Which strain along [010] under uniaxial stress gives SnSiO4 (P2) a volume per atom of 13.783 Å³, within 0.020 Å³? To find out, we ran r2SCAN calculations in VASP 6.6.1 at several settings. Only the settings -2, -1, 0, +1 and +2 % were available for the runs.

The first run, at 0 %, gives 13.955 Å³. With the value too high, the choice of the next setting follows from the fact that stretching a crystal usually gives it more volume. Accordingly, -2 % is tried next, and it yields 13.784 Å³. The result is close enough to the target of 13.783 Å³, and the search stops after two runs.